Picking one of the crystals of space group P4_2/mmc to match a volume per atom

Among 9 crystals of space group P4_2/mmc, I searched for a volume per atom of 26.1 Å³ within 0.5 Å³, running SevenNet-0 in SevenNet 0.13.0 for one candidate at a time.

The table lists the candidates and their mean atomic mass, which is known in advance.

\begin{tabular}{lr}
\hline
candidate & mean atomic mass (u) \\
\hline
CuO & 39.8 \\
BaNaHfBiO6 & 64.4 \\
ZrPtSi & 104.8 \\
ZrH & 46.1 \\
LuPtBi & 193.0 \\
SbO2F & 43.2 \\
CuSe & 71.3 \\
YPtBi & 164.3 \\
CuS & 47.8 \\
\hline
\end{tabular}

Previous results for crystals of space group P4_2/mmc say that a higher mean atomic mass mostly means a larger volume per atom, at least within this group. The search relies on that.

BaNaHfBiO6 first: 14.8 Å³. Too low. Moving to a higher mean atomic mass, I ran YPtBi (mean atomic mass 164.3 u) and got 26.2 Å³. That is close enough to 26.1 Å³ to be within the tolerance, so this crystal is the one sought.